We sought the pressure at which the lattice parameter a of H3C4S3N (P2_1/c) reached 3.849 Å to within 0.010 Å, using r2SCAN+D3(BJ) calculations in the unnamed plane-wave code. The available runs covered 0, 0.5, 1 and 2 GPa and no other settings.

Starting at 0 GPa, we obtained 4.028 Å. The result so far was too high. It is known that pressure usually shortens the lattice parameters, so 0.5 GPa was chosen next and gave 3.913 Å.

A linear estimate from the last two runs put the target near 0.78 GPa, so we ran at 1 GPa, the closest setting available. It gave 3.844 Å. This met the target of 3.849 Å within the tolerance after three runs in total.